**Finding a target minimum direct gap among crystals that contain magnesium**

We search 11 crystals that contain magnesium for one whose minimum direct gap equals 2.764 eV within 0.090 eV. Each candidate requires a calculation with HSE06, carried out in the unnamed plane-wave code.

The table below lists the candidates together with their mean atomic mass, which is already known.

```
candidate   structure  mean atomic mass (u)
Mg2CdSe3           Cc                 66.32
MgGaInO4          R3m                 38.98
MgGaInS4          R3m                 48.16
Mg2Cd3Te5       I-4m2                102.38
MgCd4Te5          R3m                111.19
Mg3N2        P6_3/mmc                 20.19
MgZrO3           Imma                 32.71
CaMg3Se4           Cm                 53.61
MgNiO3            R-3                 26.20
MgCdS2          P-4m2                 50.21
MgAg2GeSe4        I-4                 78.57
```

Earlier results for crystals that contain magnesium show that those with a higher mean atomic mass mostly have a smaller minimum direct gap. This guides the choice of the next candidate. We begin with MgCd4Te5, which gives 1.718 eV. Since the value lies below the target, MgAg2GeSe4 follows, with its lower mean atomic mass of 78.57 u. It yields 1.597 eV. For MgAg2GeSe4, the value moved away from the target, contrary to the rule of thumb. Evidently the mean atomic mass does not decide the outcome alone, and the search goes on. Since the value lies below the target, MgGaInO4 follows, with its lower mean atomic mass of 38.98 u. It yields 3.930 eV. From the last two results, a linear estimate places the target near a mean atomic mass of 58.77 u. CaMg3Se4, with 53.61 u, is the nearest candidate left and gives 3.484 eV. A straight line through the last two results puts the target at a mean atomic mass of about 77.23 u. Of the remaining candidates, Mg2CdSe3 comes nearest (66.32 u), and it gives 2.824 eV. With this value the target of 2.764 eV is met within the tolerance, and this crystal is taken as the one sought.